**Which strain along [100] under uniaxial stress gives W2As3 (C2/m) the wanted density**

The task was to set the strain along [100] under uniaxial stress so that W2As3 (C2/m) had a density of 11.024 g/cm³, within 0.005 g/cm³. Calculations with PBE in VASP 6.6.1 answered it. Runs were possible only at -0.8, 0, +0.8 and +1.6 %.

First we tried 0 %. That gave 11.086 g/cm³. We had a value that was too high. The physics was clear: stretching a crystal usually lowers its density. So +1.6 % came next. Its result was 11.023 g/cm³. The target was 11.024 g/cm³, and this result fell within the tolerance. The search ended.